The question for GaAs (zinc blende) is which strain along [110] under uniaxial stress gives a transverse strain of -0.3 % within 0.1 %. Runs with PET-OMAD-S in UPET settle it. The available runs cover -2.4, -1.2, +1.2 and +2.4 % and no other settings.

The search begins at -1.2 %, which gives 0.3 %.

Setting +1.2 % is tried next and gives -0.3 %. The choice follows from the last result being too high, since a crystal that is stretched in one direction usually shrinks across it. That meets the target of -0.3 % within the tolerance. The search ends after two runs.